## A wanted density for AlB3N4 (Pmm2): finding the right pressure

A value of the pressure is looked for at which the density of AlB3N4 (Pmm2) lies within 0.010 g/cm³ of 2.508 g/cm³. The calculations are done in VASP with PBE+D3(BJ). For this question, the settings at which runs can be carried out are 0, 1, 2, 3 and 4 GPa, and no others.

The search is started at 0 GPa, where 2.324 g/cm³ is obtained. So far the result is too low. It is known that pressure raises the density. Accordingly, 2 GPa is tried next, and 2.458 g/cm³ is obtained.

A straight line through the last two runs reaches the target at about 2.7 GPa. The nearest setting available is 3 GPa, where 2.509 g/cm³ is obtained. The target is therefore met within the tolerance, and the search ends here after three runs.